Which biaxial strain in the (001) plane brings the maximum atomic spin moment of Ba2CrHgS4 (P4/mmm) to 3.617 μB, give or take 0.010 μB? The calculations below, done with PBE in CP2K 2026.2, settle it. All calculations start from structures already relaxed with PBEsol. The available runs are at -3, -1.5, 0, +1.5 and +3 %, and computing at any other setting was not possible.

A first run at +3 % yields 3.858 μB. With the first run at the end of the range already too high, the search could only move one way. Running +1.5 % gave 3.810 μB. Drawing a straight line through the last two points puts the target near −4.5 %. At −3 %, the closest setting available, the result is 3.623 μB. Close enough: the result is within tolerance, and three runs were needed in total.